Among 11 crystals of space group I-4m2, the aim was to find one with an effective hole mass of 0.090 mₑ within 0.009 mₑ. The effective hole mass was calculated for one candidate at a time with PBEsol+D3(BJ) in SIESTA 5.4.2. The minimum direct gap of each candidate, known from earlier calculations, is listed below.

```
candidate    minimum direct gap (eV)
AlGa2As2P                      1.488
Al5As2P3                       1.398
ZnCd4Se5                       0.770
MgCd4Se5                       1.014
Mg5SeS4                        3.102
Al4GaSb2As3                    0.734
Cd4HgSe5                       0.339
Zn2HgTe2Se                     0.381
Al3Sb2As                       0.988
Al4GaAs3P2                     1.456
Mg2HgTe2Se                     1.006
```

Earlier results for crystals of space group I-4m2 had shown a tendency for those with a larger minimum direct gap to have a larger effective hole mass as well, and the search made use of this.

A first calculation for Mg2HgTe2Se yielded an effective hole mass of 0.260 mₑ. The value was above the target. A crystal with a smaller minimum direct gap, Zn2HgTe2Se at 0.381 eV, was calculated next and yielded 0.093 mₑ. This crystal was therefore the one sought, and the search ended.